**How the strain along a shortest lattice vector under uniaxial stress controls the film height of ScGe2SbS5 (single layer)**

We want to know the strain along a shortest lattice vector under uniaxial stress for which the film height of ScGe2SbS5 (single layer) comes to 12.437 Å within 0.007 Å. Calculations with PBE, carried out in the unnamed code, will tell us. The set of possible settings is fixed: runs can be made at -2, -1, 0, +1 and +2 %, but not at any other value.

At 0 %, where we start, the calculation gives 12.481 Å. Because the result is too high and a single run says nothing about the direction, we add a run at -1 %. The result is 12.487 Å. Because the result moved away from the target, we switch to the opposite side and run at +1 %, which gives 12.434 Å. That is close enough to the target of 12.437 Å, and the search stops after three runs. For an exact value of 12.437 Å, interpolation between the runs gives a setting of about +0.94 %.